We determine the strain along [001] under uniaxial stress at which Co6NiRu (Pm) has a mean nearest-neighbour distance of 2.461 Å. The tolerance is 0.003 Å. Calculations use MACE-MPA-0 as implemented in MACE 0.3.16. Calculations are available only at -2.25, -1.5, -0.75 and 0 %.

We start at 0 %. This gives 2.484 Å. The result to date is too high. The next step follows from the fact that stretching a crystal usually moves its atoms apart. Setting -0.75 % gives 2.477 Å. Fitting a straight line to the last two points gives roughly -2.46 %. The nearest setting we can use is -2.25 %. It returns 2.453 Å. A linear estimate from the last two runs points to about -1.75 %. We run the closest available setting, -1.5 %. This yields 2.467 Å. The target of 2.461 Å lies between the results for -2.25 % and -1.5 %. These are neighbouring settings. Neither result lies within the tolerance. The closest is -1.5 %, with 2.467 Å. Linear interpolation reaches the target at about -1.82 %.

The table below gives every run in chronological order.

| strain (%) | mean nearest-neighbour distance (Å) |
|---|---|
| 0 | 2.484 |
| -0.75 | 2.477 |
| -2.25 | 2.453 |
| -1.5 | 2.467 |